## Screening crystals of three elements by effective hole mass

Using mBJ in VASP, we searched among 15 crystals of three elements for one whose effective hole mass is 0.291 mₑ, allowing a deviation of 0.060 mₑ, and calculated the candidates one by one. The structures used here were relaxed beforehand with PBEsol.

The table below lists the minimum direct gap of the candidates, taken from calculations carried out earlier.

| candidate | minimum direct gap (eV) |
|---|---|
| Ga2InSb3 (R3) | 0.3 |
| MgGeAs2 (Pna2_1) | 1.6 |
| ScAgSe2 (R3m) | 2.1 |
| NaGaH4 (P4_2/nmc) | 6.1 |
| Si2CO6 (C2) | 8.7 |
| NbBiO4 (Cmmm) | 2.0 |
| Ga2InN3 (P3m1) | 1.5 |
| AlInP2 (P3m1) | 2.4 |
| TiGe3O8 (C2/m) | 3.3 |
| Mg6ZnS7 (R-3m) | 3.6 |
| Zn3Te2Se (I-4m2) | 2.3 |
| In3AsP2 (I-4m2) | 1.2 |
| Ga2InN3 (R3) | 2.0 |
| Zn3CdS4 (P3m1) | 2.9 |
| ScAlN2 (P4/mmm) | 1.7 |

Since earlier work on crystals of three elements found that a larger minimum direct gap usually accompanies a larger effective hole mass, the candidates were chosen with this in mind.

We began with Mg6ZnS7 and obtained an effective hole mass of 1.020 mₑ. That was higher than wanted, so the search continued with MgGeAs2, which has a smaller minimum direct gap at 1.6 eV. Its result was 0.318 mₑ. That matches the target of 0.291 mₑ, and the search was complete.